At what biaxial strain in the (110) plane does MgCuBi (half-Heusler) reach a Fermi velocity of 7.395 ×10⁵ m/s, to within 0.020 ×10⁵ m/s? I run r2SCAN calculations in the unnamed plane-wave code to answer that. Keep in mind that the setup allows 0, +0.75, +1.5 and +2.25 % and nothing else.

The first result, at +2.25 %, is 7.138 ×10⁵ m/s. A value below the target came from the very first run, which used an extreme setting. Only the settings on the opposite side are left, and +0.75 % is tried next, giving 7.338 ×10⁵ m/s. Drawing a straight line through the last two results, I expect the target near +0.32 %. I run the nearest available setting, 0 %, and get 7.434 ×10⁵ m/s. Although 7.395 ×10⁵ m/s falls between the results for the neighbouring settings 0 % and +0.75 %, neither of them comes within the tolerance, so the search ends without a match. Of the two, 0 % comes closest with 7.434 ×10⁵ m/s, and interpolating linearly between them puts the target near +0.30 %.